### Looking for the biaxial strain in the (001) plane that gives Sr3Mo2O7 (I4/mmm) the wanted volume per atom

Goal for Sr3Mo2O7 (I4/mmm): find the biaxial strain in the (001) plane at which its volume per atom reaches 13.89 Å³, within 0.03 Å³. We calculate this with PBE in VASP 6.6.1. The available settings are limited to -2, -1, 0, +1 and +2 %, and the answer must be sought among these.

Starting point 0 %, result 13.73 Å³. With the value too low and knowing that stretching a crystal usually gives it more volume, we step over to +2 %. That run gives 14.09 Å³. Drawing a straight line through the last two points puts the target near +0.9 %. So next is +1 %: 13.90 Å³. That matches 13.89 Å³ within the tolerance. Search finished.